### Matching a required minimum direct gap within films with (100) faces

For 12 films with (100) faces I look for a minimum direct gap of 1.46 eV, allowing 0.10 eV. The minimum direct gap is calculated in VASP with r2SCAN, one candidate after another.

I list the mean nearest-neighbour distance of each candidate as found in earlier calculations.

```
candidate	crystal structure	film	mean nearest-neighbour distance (Å)
ZrO2(100)	P4_2/mnm	9.7 Å	2.015
NaAlGe(100)	P4/nmm	12.4 Å	2.731
SnPb2Te2Se(100)	Imm2	8.9 Å	2.907
B3P2N(100)	Imm2	6.0 Å	1.640
SnO2(100)	rutile	12.1 Å	2.039
RbO(100)	Immm	12.5 Å	2.138
Al2PN(100)	P-4m2	16.0 Å	2.049
TaNO(100)	P2_1/c	14.7 Å	1.996
HfO2(100)	P4_2/nmc	8.8 Å	2.043
B2Te5(100)	I4/m	7.6 Å	2.340
YClO(100)	P4/nmm	3.9 Å	2.390
GaAlAs2(100)	Pmn2_1	8.0 Å	2.432
```

I choose candidates with the help of earlier results for films with (100) faces: in these, the mean nearest-neighbour distance and the minimum direct gap mostly move in opposite directions, so a larger mean nearest-neighbour distance points to a smaller minimum direct gap. The first candidate is TaNO(100), and its minimum direct gap comes out as 1.99 eV. That is too high, so I turn to a crystal with a larger mean nearest-neighbour distance: RbO(100), whose mean nearest-neighbour distance is 2.138 Å. It gives 1.49 eV. So this is the crystal the search was meant to find.